The biaxial strain in the (001) plane required for a chosen mean nearest-neighbour distance in Y2ScInN4 (I-4m2)

The problem is to find the biaxial strain in the (001) plane at which the mean nearest-neighbour distance of Y2ScInN4 (I-4m2) reaches 2.319 Å, within 0.003 Å. Calculations with PBE in VASP are used to answer it. The search is restricted to the settings at which runs can be performed, namely 0, +1.5, +3 and +4.5 %.

The first run, at 0 %, gives 2.333 Å.

The first run was made at the extreme setting, and the value obtained is too high. Only settings on one side remain, so +3 % is taken next. It gives 2.296 Å.

A straight line through the last two runs reaches the target at about +1.1 %. The nearest available setting is +1.5 %, which gives 2.319 Å.

The result is within the tolerance, so the target of 2.319 Å is met and no further runs are needed.